I searched 12 crystals that contain lithium for an effective electron mass of 0.245 mₑ within 0.010 mₑ. The effective electron mass of each candidate was computed individually with r2SCAN+rVV10 in VASP 6.6.1.

Earlier calculations provide the following values of the minimum direct gap for the candidates.

```
candidate             minimum direct gap (eV)
LiInS2 (R-3m)                             2.3
CaLi2GeO4 (I-42m)                         5.0
LiAgCl2 (R-3m)                            3.5
Li2SbPO6 (R-3)                            3.2
Li2VSbO6 (R-3)                            2.2
LiYTe2 (R-3m)                             2.4
LiInTe2 (P3m1)                            1.2
LiYSe2 (R-3m)                             3.1
LiInSe2 (Pna2_1)                          2.2
LiInO2 (R-3m)                             3.2
LiZnP (half-Heusler)                      2.2
LiCdP (half-Heusler)                      1.1
```

For crystals that contain lithium, earlier results indicate that the effective electron mass is mostly larger where the minimum direct gap is larger. I chose the candidates accordingly.

A first calculation for CaLi2GeO4 gave 0.481 mₑ. With the result too high, a smaller minimum direct gap was called for, and Li2SbPO6 (3.2 eV) came next, giving 0.608 mₑ. The result for Li2SbPO6 moved away from the target, against the rule of thumb, so the minimum direct gap is not all that counts. With the result too high, a smaller minimum direct gap was called for, and LiInSe2 (2.2 eV) came next, giving 0.248 mₑ. Its value matches the target of 0.245 mₑ within the tolerance, so this is the crystal I was looking for.